### Finding the pressure that gives a target Fermi velocity for Sn (I4_1/amd)

Target: Fermi velocity of Sn (I4_1/amd) equal to 13.725 ×10⁵ m/s within 0.020 ×10⁵ m/s, varying pressure. Method PBE, code SIESTA. Before these calculations, all crystal structures were relaxed with PBEsol. Only 0, 1, 2 and 3 GPa can be run, and nothing in between.

First run, at 0 GPa: 13.237 ×10⁵ m/s.
Result of the first run is too low, and it was taken at the outermost setting. The search therefore continues on the only side left, with 1 GPa, giving 13.412 ×10⁵ m/s.
From a linear estimate the target lies at about 2.8 GPa, so next is 3 GPa, the closest available. It gives 13.719 ×10⁵ m/s.
That is close enough to 13.725 ×10⁵ m/s to be within the tolerance, so no further runs are needed.